## Density of ZnS (P6_3mc) as a function of biaxial strain in the (10-10) plane

This part of the data set records a search for the biaxial strain in the (10-10) plane that brings the density of ZnS (P6_3mc) to 4.135 g/cm³, to within 0.005 g/cm³, using calculations with Stillinger-Weber in LAMMPS 22 Jul 2025. Runs can be carried out at -3.6, -2.4, -1.2 and 0 % and at no other settings.

The initial run is made at 0 % and gives 4.097 g/cm³. The value so far was too low, and since stretching a crystal usually lowers its density, the search moved to −1.2 %, which gave 4.135 g/cm³. With this the search was complete, since the result is within the tolerance.